The aim was to find the strain along [0001] under uniaxial stress at which the transverse strain of ZrTaC2 (R-3m) reached 0.231 %, within 0.050 %. This was answered with PBEsol calculations in VASP 6.6.1. Runs were possible only at the following settings: -2, -1, +1 and +2 %.

The first run, at +1 %, gave -0.248 %. So far the value had been too low. It is known that a crystal that is stretched in one direction usually shrinks across it. On that basis -1 % was chosen next, and it gave 0.248 %.

This was close enough to 0.231 %, and the search was closed after two runs. By interpolation, 0.231 % itself corresponded to about -0.93 %.